Problem: at which biaxial strain in the (0001) plane does the volume per atom of ZnSe (P6_3mc) reach 22.62 Å³, within 0.07 Å³? Calculations with PBEsol in VASP answer this. Runs can be carried out at 0, +1.2, +2.4 and +3.6 % and at no other setting.

The search begins at +3.6 %, where the value is 23.53 Å³. The current result is too high. It is known that stretching a crystal usually gives it more volume. The search therefore moves to +1.2 %, which yields 22.78 Å³. The last step went the right way but not far enough, so the next run is at 0 %, further on. It gives 22.41 Å³. The search ends without a match. The neighbouring settings 0 % and +1.2 % give results on either side of 22.62 Å³, and both lie outside the tolerance. The nearer of the two is +1.2 % (22.78 Å³). Linear interpolation places the target at about +0.7 %.